Question: at what biaxial strain in the (001) plane is the in-plane stress of Si7Sn (Amm2) equal to -2.61 GPa, within 0.20 GPa? Method: GFN1-xTB calculations with tblite 0.8.0. The choice is limited to -2, -1, +1 and +2 %, the only settings at which runs can be made.

We start at +1 % and get 1.13 GPa. So far the result is too high. We know that more stretching needs more tensile stress, so we move to -1 % and get -1.21 GPa.

From the last two runs, a linear estimate puts the target at about -2.2 %. At -2 %, the nearest available setting, the result is -2.48 GPa. This meets the target within the tolerance, and the search ends.